Target: a lattice parameter a of 3.5021 Å for HfO2 (P4_2/nmc), within 0.0040 Å. Setting varied: pressure. Method: r2SCAN in VASP. The data set covers 0, 5, 10, 15 and 20 GPa and no other settings.

Run 1 is at 0 GPa. The result is 3.5609 Å. The last value was too high. It is known that pressure usually shortens the lattice parameters. The next run therefore uses 10 GPa, and the result is 3.5204 Å.

By a straight line through the last two points, the target lies at about 14.5 GPa. Nearest setting: 15 GPa. Result: 3.5023 Å. The run at 15 GPa gives 3.5023 Å and meets the target of 3.5021 Å. It took three runs in all.